### A search of crystals of space group Cmmm for a given shear modulus

The target is a shear modulus of 58.0 GPa, within 3.0 GPa, among 13 crystals of space group Cmmm. Calculations with SevenNet-0 in SevenNet 0.13.0 were done for one candidate at a time. Earlier calculations give the volume per atom for every candidate, as shown in the following table.

\begin{tabular}{lr}
\hline
candidate & volume per atom (Å³) \\
\hline
NbSeO & 16.85 \\
ZrHfCo4Si4 & 13.49 \\
TaNbO4 & 12.14 \\
Sc4GaInBi2N8 & 12.81 \\
TaPO4 & 9.80 \\
Fe7CoPt8 & 13.85 \\
MoTe2O9 & 15.11 \\
Cr2SO9 & 11.92 \\
NbTeO & 18.80 \\
Cr2MoO9 & 13.90 \\
NbSO & 15.77 \\
BaSrAl8 & 23.12 \\
FeNi9Pt2 & 11.72 \\
\hline
\end{tabular}

For crystals of space group Cmmm, earlier results suggest that a larger volume per atom usually goes with a lower shear modulus. This trend helped to decide which candidate to try next. For the first candidate, TaPO4, the shear modulus is 79.7 GPa. As this is too high, a crystal with a larger volume per atom was needed, and ZrHfCo4Si4, at 13.49 Å³, gives 55.5 GPa. The result is within the tolerance of the target, which means this is the crystal being looked for. The search took two runs.